The question is which of 15 crystals of space group P3m1 has a bulk modulus of 36.60 GPa, within 8.00 GPa. I calculated the bulk modulus one candidate at a time with MACE-MPA-0 in MACE.

The table below lists the mean nearest-neighbour distance of every candidate, as known from earlier calculations.

| candidate | mean nearest-neighbour distance (Å) |
|---|---|
| Cu4Te2SeS | 2.394 |
| Al3CoCu | 2.423 |
| Cd6TeSe4S | 2.687 |
| NaLiS2 | 2.464 |
| Al2Ga3InP6 | 2.395 |
| Mg3Cd5O8 | 2.090 |
| CaHgSeO | 2.415 |
| MgCdSeS | 2.570 |
| ZrHfSnO6 | 2.206 |
| Si11Sn | 2.396 |
| Zr2NbAl3N6 | 2.129 |
| GaIn2As2N | 2.346 |
| GdLuO3 | 2.259 |
| ZrTiMoN3 | 2.176 |
| MgGePN | 2.035 |

Among crystals of space group P3m1, a larger mean nearest-neighbour distance has mostly gone with a lower bulk modulus in earlier results. I relied on that when picking candidates. For MgGePN, my first candidate, the bulk modulus is 101.33 GPa. With the value too high, the next candidate is ZrHfSnO6, with a larger mean nearest-neighbour distance (2.206 Å). It yields 242.23 GPa. That result for ZrHfSnO6 goes against the trend, so the mean nearest-neighbour distance alone doesn't decide it. I continued from this point. With the value too high, the next candidate is Cd6TeSe4S, with a larger mean nearest-neighbour distance (2.687 Å). It yields 39.32 GPa. So this crystal is the answer, after three runs.